## Biaxial strain in the (0001) plane and the mean nearest-neighbour distance of HfSiC2 (R3m)

The aim is to find the biaxial strain in the (0001) plane for which HfSiC2 (R3m) has a mean nearest-neighbour distance of 1.9794 Å, to within 0.0020 Å. Calculations with PBEsol, carried out in VASP, serve this purpose. Results can be obtained at -3, -1.5, 0, +1.5 and +3 %, and at no other settings.

An initial calculation at 0 % yields 1.9717 Å. It is known that stretching a crystal usually moves its atoms apart. As the value at this stage is too low, the search proceeds to +1.5 %, which gives 1.9794 Å. This value lies within the tolerance, and the search concludes.